The question here is which of 15 crystals of three elements has an elastic constant C11 of 96.33 GPa, to within 20.00 GPa. I calculated the elastic constant C11 of the candidates one after another with PBEsol, using the unnamed code.

Table 1 lists the volume per atom of each candidate, taken from earlier calculations.

```
candidate,structure,volume per atom (Å³)
TiIr2W,P4/mmm,14.7
KTiS2,P-3m1,19.9
AuSnSb,P2_13,24.3
Ga4PN3,P-43m,13.3
LuCo4P2,P4_2/mnm,11.8
WMoB,P3m1,12.7
Pd2SiGe,P4/mmm,14.5
Al3Cu2Ru,P4/mmm,13.0
NiAgSn2,P-3m1,19.3
V2AlC,R-3m,11.9
Mg2Pd3O8,P6_3mc,11.0
YSc4N5,R-3m,11.8
InCuPd2,I4/mmm,14.9
Ag2AuSn,P-3m1,18.8
Ti2NbPt,Heusler,15.5
```

I chose candidates using a trend seen in earlier results for crystals of three elements: those with a larger volume per atom mostly have a lower elastic constant C11.

I started the search with Pd2SiGe, whose elastic constant C11 came out as 189.74 GPa.

That is too high. Moving to a larger volume per atom, I calculated Ag2AuSn, whose volume per atom is 18.8 Å³, and found 120.22 GPa.

A linear estimate from the last two results places the target near a volume per atom of 20.3 Å³. The nearest remaining candidate is KTiS2, with 19.9 Å³, which gave 107.69 GPa.

With this result inside the tolerance, I identified this crystal as the one sought.